Finding the pressure that gives In2SbAs (P3m1) a chosen density

We look for the pressure at which In2SbAs (P3m1) has a density of 5.777 g/cm³. A result within 0.020 g/cm³ of this counts as a match. All runs use optB88-vdW in CP2K. To answer this, we work with a short list of settings: 0, 1.5, 3 and 4.5 GPa. No other settings can be used for the runs.

The first run, at 0 GPa, gives 5.290 g/cm³.
At this point the result is too low. Here a basic fact helps us: pressure raises the density. Following it, we choose 1.5 GPa for the next run and obtain 5.473 g/cm³.
If we draw a straight line through the last two results, it meets the target at roughly 4.0 GPa. We take the closest available setting, 4.5 GPa, and get 5.786 g/cm³.
Because this is within the tolerance, the search is finished after three runs.

For reference, here are all the runs from this example, listed in the order they were made.

| pressure (GPa) | density (g/cm³) |
|---|---|
| 0 | 5.290 |
| 1.5 | 5.473 |
| 4.5 | 5.786 |